# Pressure and the minimum direct gap of MoTeO6 (P4/mbm)

The target was a minimum direct gap of 0.72 eV, within 0.03 eV, for MoTeO6 (P4/mbm), to be reached by choosing the pressure. The calculations were done with PBEsol in GPAW 26.7.0. Only 0, 5, 10, 15 and 20 GPa were available as settings for the runs.

The first calculation was done at 0 GPa and gave 0.30 eV.

The value from the first run, made at the edge of the available settings, was too low. This left settings on one side only. 5 GPa came next and gave 0.48 eV.

A linear estimate from the last two runs put the target at about 11.7 GPa, so the next run was at 10 GPa, the closest setting available. It gave 0.62 eV.

The straight line through the two latest points met the target at about 13.6 GPa. At 15 GPa, the nearest available setting, the result was 0.73 eV.

Since this lay within the tolerance, the search was complete.

The table below lists all runs described above, in the order in which they were made.

```
pressure (GPa)	minimum direct gap (eV)
0	0.30
5	0.48
10	0.62
15	0.73
```